Candidates: 10 crystals of space group P-3m1. Target: a maximum zone-centre phonon frequency without LO shift of 178.40 cm⁻¹, within 20.00 cm⁻¹. Method PBEsol, code unnamed, one candidate per run. Candidates and their mean nearest-neighbour distance, from prior calculations:

```
candidate  mean nearest-neighbour distance (Å)
HfTa2C3                                   2.24
Si5C                                      2.12
Co2NiSi6                                  2.28
Hg2SnS3                                   2.75
In2AgAu2                                  2.77
Al2W4CN                                   2.30
Co2PtSi6                                  2.29
CuIr                                      2.58
Co2PdSi6                                  2.29
Cs5RbI6                                   3.78
```

Among crystals of space group P-3m1, a larger mean nearest-neighbour distance mostly goes with a lower maximum zone-centre phonon frequency without LO shift, according to earlier results. The search uses this.

The first candidate is Co2PtSi6, with a calculated maximum zone-centre phonon frequency without LO shift of 390.97 cm⁻¹. To bring the value down, Hg2SnS3 is taken next, with a larger mean nearest-neighbour distance of 2.75 Å. It gives 206.74 cm⁻¹. A straight line through the last two results puts the target at a mean nearest-neighbour distance of about 2.82 Å. Of the remaining candidates, In2AgAu2 comes nearest, with 2.77 Å. It gives 164.40 cm⁻¹. This is the crystal sought, and the search ends.